## Which biaxial strain in the (001) plane gives NbAl2Ni (I-4m2) the wanted maximum zone-centre phonon frequency without LO shift

For NbAl2Ni (I-4m2), we vary the biaxial strain in the (001) plane and calculate the maximum zone-centre phonon frequency without LO shift with MACE-MPA-0 in MACE until it meets 353.5 cm⁻¹, within 3.0 cm⁻¹. Only the settings -1.5, 0, +1.5 and +3 % are available for runs.

Starting at +1.5 %, the calculation gives 328.5 cm⁻¹. To find the direction after a result below the target, we run at +3 % and obtain 314.0 cm⁻¹. A straight line through the two latest results meets the target near -1.1 %, so the next run uses -1.5 % and returns 381.7 cm⁻¹. From a linear estimate on the last two points, the target lies at about +0.4 %. The run at the nearest setting, 0 %, gives 354.0 cm⁻¹. This value falls within the tolerance, and the search concludes.